At which biaxial strain in the (0001) plane does the minimum direct gap of Se (P3_121) reach 0.485 eV, to within 0.020 eV? Calculations with PBE+D3(BJ) in PySCF are used to find out. Only the settings -2, -1, 0, +1 and +2 % are available for calculation.

Starting at −2 %, we obtain 0.272 eV. With the first run already at an end of the range and its value too low, there was just one direction left to go. Moving that way to 0 % gave 0.493 eV. Since this is close enough to 0.485 eV, the search ends at this point.